The aim here is to find the strain along [1-100] under uniaxial stress for which WMoSe2S2 (P-6m2) has a uniaxial stress of -4.7 GPa, to within 0.4 GPa. Calculations were carried out with SIESTA at the LDA level. Runs are available at -2, -1, +1 and +2 % and at no other settings.

Starting at -1 %, we obtain -2.2 GPa.

The current value is too high. As more stretching needs more tensile stress, the appropriate next setting is -2 %, and this yields -4.5 GPa. As this falls within the tolerance, the search stops, having taken two runs in total.